**Dependence of the Fermi velocity of Ca (fcc) on pressure**

For Ca (fcc), the pressure was sought at which the Fermi velocity equalled 3.123 ×10⁵ m/s to within 0.040 ×10⁵ m/s. The Fermi velocity was calculated with PBE using GPAW 26.7.0. The calculations were restricted to 0, 1, 2 and 4 GPa, and no other settings were available.

The first run, at 0 GPa, gave 3.905 ×10⁵ m/s.

Because the opening run sat at an extreme of the range and its result exceeded the target, the search continued from the one side left open. Setting 2 GPa was tried next and yielded 3.462 ×10⁵ m/s.

The last two results, joined by a straight line, pointed to roughly 3.5 GPa. Since 4 GPa was the nearest available setting, the run was made there, giving 3.109 ×10⁵ m/s.

As this was within the tolerance, the search stopped at that point.